# Finding the biaxial strain in its plane at which Si3C5 (single layer) reaches the wanted film height

To see where the film height of Si3C5 (single layer) comes to 3.27 Å within 0.01 Å, I varied the biaxial strain in its plane and calculated each case with MACE-MPA-0+D3(BJ) in MACE. Of all the settings, only -1.6, -0.8, 0, +0.8 and +1.6 % are open to me for runs.

At −1.6 %, the first result was 3.39 Å.

The value from my first run was too high, and that run had used the last setting available in that direction. That left one side only, so I tried 0 % and got 3.30 Å.

The last two runs, joined by a straight line, point to about +0.53 %. I went with +0.8 %, the closest I could do, which gave 3.26 Å.

Close enough to the target, so I stopped here.